Task: find the strain along [100] under uniaxial stress at which the mean nearest-neighbour distance of Ba2HfTiO6 (P4/mmm) reaches 2.1560 Å, within 0.0005 Å. Calculations use PBEsol in the unnamed plane-wave code. The available settings are limited to -1.6, -0.8, 0, +0.8 and +1.6 %, and no runs are possible in between.

The initial calculation is made at 0 % and returns 2.1652 Å.

Status: the value is too high. It is known that stretching a crystal usually moves its atoms apart. Setting −1.6 % lies on the side this indicates, and its result is 2.1557 Å.

This is within tolerance of the target, and the search ends.

An interpolation between the runs places exactly 2.1560 Å at about −1.549 %.